We calculate the density of states near the Fermi level of 12 crystals of space group I4/m one by one with PBEsol in GPAW 26.7.0 until one lands within 0.01 states/eV per atom of 0.31 states/eV per atom.

The following table gives the mean atomic mass of every candidate.

| candidate | mean atomic mass (u) |
|---|---|
| Sr2HfRuO6 | 55.1 |
| Sr2ZrRuO6 | 46.4 |
| TaNb4N5 | 62.3 |
| Sr2CuWO6 | 51.9 |
| VW4N5 | 85.6 |
| Lu2TiAlO6 | 52.1 |
| Ta4VN5 | 84.5 |
| HfRuPb2O6 | 79.0 |
| Ba2CaReS6 | 69.3 |
| Li4SnH4 | 16.7 |
| Li4GaH4 | 11.3 |
| Au4TeSe5 | 131.0 |

Among crystals of space group I4/m, those with a higher mean atomic mass mostly have a higher density of states near the Fermi level, according to earlier results. We use this to choose the next candidate.

1. We start with Li4SnH4, which gives 0.15 states/eV per atom.
2. That is too low, so the next candidate has a higher mean atomic mass: Lu2TiAlO6, at 52.1 u. It gives 0.51 states/eV per atom.
3. From the last two results, a linear estimate gives a mean atomic mass of about 32.4 u. The closest candidate left is Sr2ZrRuO6 (46.4 u), which gives 0.26 states/eV per atom.
4. Below target. Next comes Sr2CuWO6, with a higher mean atomic mass (51.9 u), and the result is 0.31 states/eV per atom.

This crystal fits the target of 0.31 states/eV per atom, and the search stops here.